At which pressure does the volume per atom of AlNi2Ag (F-43m) reach 13.007 Å³, to within 0.050 Å³? Calculations with LAK in VASP answer this. The available settings are 0, 3, 6 and 12 GPa, and no others.

First run at 0 GPa: the result is 13.492 Å³. The value so far is too high. Since pressure lowers the volume per atom, the next setting is 3 GPa, on the side this points to. It gives 13.233 Å³. The last two runs, joined by a straight line, point to about 5.6 GPa. The run is made at 6 GPa, the nearest setting, and gives 12.996 Å³. This is close enough: 12.996 Å³ at 6 GPa. Three runs were needed.